**Finding the biaxial strain in its plane that gives GeSb2Te2Se2 (single layer) the wanted effective electron mass**

Problem: at which biaxial strain in its plane does the effective electron mass of GeSb2Te2Se2 (single layer) reach 0.128 mₑ, to within 0.002 mₑ? We answer this with TPSS calculations in VASP. Each crystal structure was first relaxed with PBEsol, and the calculations started from these geometries. Keep in mind that calculations are available only at -1.5, 0, +0.75 and +1.5 %, so the answer has to be one of these settings.

At +1.5 %, the first calculation yields 0.122 mₑ. A value that is too low at an extreme setting leaves only one direction open. Accordingly, 0 % was examined next, and it gave 0.135 mₑ. Fitting a straight line to the last two results suggests +0.81 %. Rounding to the nearest available setting, we run +0.75 % and get 0.128 mₑ. The result lies within the tolerance, and we are done.

The following table gathers every run from the steps above, in the order they were made.

| strain (%) | electron mass (mₑ) |
|---|---|
| 1.5 | 0.122 |
| 0 | 0.135 |
| 0.75 | 0.128 |